The aim is to find the pressure at which Ga3Au (Pm-3n) has a density of 9.871 g/cm³, within 0.050 g/cm³. Each run is an r2SCAN calculation in the unnamed code. Runs can only be done at 0, 2.5, 5 and 10 GPa.

A first run at 5 GPa gives 10.130 g/cm³. The current result is too high, and pressure raises the density. The search therefore continues with 2.5 GPa, which gives 9.862 g/cm³. This result is close enough to the target, so no further run is needed. By interpolation, the setting for exactly 9.871 g/cm³ is about 2.58 GPa.